We have 14 crystals of space group Pm-3n, and we want the one whose formation energy comes to -0.122 eV/atom, give or take 0.020 eV/atom. Each candidate gets its own LAK calculation in VASP 6.6.1. The table below lists the volume per atom for each candidate, taken from earlier calculations.

```
candidate  volume per atom (Å³)
Ti3Sb                     18.19
Ta3Sb                     18.99
V3Sb                      15.33
Ti3Ag                     17.60
Ti3Au                     17.01
Nb3Al                     18.10
Mo3Si                     15.06
Ti3Cu                     16.06
Re3Si                     14.38
Nb3Sb                     19.42
Zr3Sn                     23.48
Mo3Sn                     17.24
Ti3Hg                     18.03
Re3Sn                     16.41
```

We can use a trend from earlier results: among crystals of space group Pm-3n, when the volume per atom goes up, the formation energy mostly goes down. So when the formation energy should be lower, we pick a candidate whose volume per atom is larger.

We start with Re3Sn, and its formation energy comes out as 0.706 eV/atom. The result exceeds the target. The next choice, Zr3Sn, has a larger volume per atom of 23.48 Å³ and gives -0.310 eV/atom. This is below the target. The next crystal is Nb3Sb, whose volume per atom of 19.42 Å³ is smaller. It gives -0.350 eV/atom. That went the wrong way: Nb3Sb took us away from the target. The volume per atom is only a rough guide. As the result falls short of the target, Ti3Ag, with a smaller volume per atom of 17.60 Å³, is calculated next and gives 0.161 eV/atom. From the last two results, a straight line says we need a volume per atom of roughly 18.61 Å³. Among the remaining crystals, Ta3Sb is nearest with 18.99 Å³. Its result is -0.129 eV/atom. So this crystal is the one we wanted, and we are done.